The aim here is to find the biaxial strain in the (0001) plane at which Ti4ZnPbN2 (P-6m2) attains a density of 7.149 g/cm³, to within 0.020 g/cm³. The answer comes from calculations with r2SCAN, run in VASP. Within this study, a crystal can be computed at -0.8, 0, +0.8 and +1.6 % only.

The search begins at 0 %, where the result is 7.260 g/cm³. It is well established that stretching a crystal usually lowers its density. As the current result was too high, the setting +1.6 % was the sensible next choice, and it returned 7.116 g/cm³.

The results at 0 % and +1.6 % bracket the target. A run at +0.8 %, which lies between them, yields 7.193 g/cm³. This search finds no suitable setting. The results for the neighbouring settings +0.8 % and +1.6 % enclose 7.149 g/cm³, though neither comes within the tolerance. The nearer result belongs to +1.6 %, at 7.116 g/cm³, and a linear interpolation between the pair meets the target at about +1.26 %.